Among 10 films with (100) faces, which one reaches an ionisation energy of 5.24 eV within 0.10 eV? PBE calculations in GPAW 26.7.0 test one candidate at a time.

Earlier calculations give the mean nearest-neighbour distance of each candidate:

\begin{tabular}{lrrr}
\hline
candidate & crystal structure & film & mean nearest-neighbour distance (Å) \\
\hline
ZrHfO4(100) & Cmmm & 10.3 Å & 2.0347 \\
TiO2(100) & rutile & 13.9 Å & 1.8785 \\
RuTeSe(100) & Pmn2\_1 & 9.8 Å & 2.4764 \\
GeO2(100) & rutile & 4.5 Å & 1.8448 \\
Cd2SnF6(100) & I4/mmm & 5.9 Å & 2.3207 \\
YTaO4(100) & I-4m2 & 6.0 Å & 1.9825 \\
Ga3Sb2As(100) & Imm2 & 6.4 Å & 2.5598 \\
Cs2CdCl4(100) & I4/mmm & 13.4 Å & 2.8817 \\
ZnCd4Te5(100) & Imm2 & 6.9 Å & 2.7444 \\
Na6PbO5(100) & I4mm & 7.8 Å & 2.2054 \\
\hline
\end{tabular}

Earlier results for films with (100) faces show that those with a larger mean nearest-neighbour distance mostly have a lower ionisation energy. This guides the choice among the candidates.

1. First comes GeO2(100). Its ionisation energy is 8.58 eV.
2. Too high, so the search moves to a larger mean nearest-neighbour distance. The choice is ZnCd4Te5(100), with 2.7444 Å, which gives 5.29 eV.

The result lies within the tolerance, so this crystal is the one sought. The search took two runs.